**Searching crystals of three elements for a target transverse speed of sound**

We have 15 crystals of three elements and want one whose transverse speed of sound is 3.949 km/s, give or take 0.100 km/s. We calculate the transverse speed of sound for one candidate after another with PBEsol in the unnamed code.

Earlier calculations tell us the volume per atom of all the candidates. Let us write them down.

```json
[
  {"candidate": "AlIn4Sb5", "structure": "Cm", "volume per atom (Å³)": 33.4},
  {"candidate": "ScTi2N", "structure": "P6_3/mmc", "volume per atom (Å³)": 14.6},
  {"candidate": "Hf2Nb4C3", "structure": "C2/m", "volume per atom (Å³)": 14.4},
  {"candidate": "NbCu2Ir", "structure": "P4/mmm", "volume per atom (Å³)": 13.7},
  {"candidate": "TaVC2", "structure": "R3m", "volume per atom (Å³)": 12.4},
  {"candidate": "TaV3C4", "structure": "Pm-3m", "volume per atom (Å³)": 9.4},
  {"candidate": "TaCo2Ag", "structure": "P4/mmm", "volume per atom (Å³)": 13.1},
  {"candidate": "La5As4P", "structure": "Immm", "volume per atom (Å³)": 28.1},
  {"candidate": "Cu3AgO2", "structure": "R-3m", "volume per atom (Å³)": 13.8},
  {"candidate": "NbMn2Ge", "structure": "Ama2", "volume per atom (Å³)": 12.9},
  {"candidate": "VAl2Mo5", "structure": "P-4m2", "volume per atom (Å³)": 14.6},
  {"candidate": "SnSiO4", "structure": "P-42_1m", "volume per atom (Å³)": 9.9},
  {"candidate": "Cd3HgTe4", "structure": "P-43m", "volume per atom (Å³)": 34.2},
  {"candidate": "HfTiN2", "structure": "P4/mmm", "volume per atom (Å³)": 10.5},
  {"candidate": "Ti3Ru2Mo", "structure": "P4/mmm", "volume per atom (Å³)": 14.5}
]
```

We lean on a trend from earlier results. In crystals of three elements, the ones with a larger volume per atom mostly show a lower transverse speed of sound, and that tells us where to look.

We start with SnSiO4, and its transverse speed of sound comes out at 4.674 km/s.

Too high. We move to a larger volume per atom and take ScTi2N, whose volume per atom is 14.6 Å³. It gives 3.962 km/s.

That matches what we want, so this crystal is our answer.